For InAs (zinc blende), the longitudinal speed of sound should come to 4.341 km/s, within 0.050 km/s, and the task is to find the share of In replaced by Ga that does this. Calculations are made with r2SCAN+D4 in the unnamed plane-wave code. The setup allows runs at 0, 25, 50, 75 and 100 %, with no settings in between or beyond these.

The first run, at 0 %, gives 4.191 km/s.
Only one direction is open now. The first run used the setting at the edge of the range and fell short, so the next run uses 25 %. Its result is 4.368 km/s.
This lies within the tolerance of the target, so the search ends here.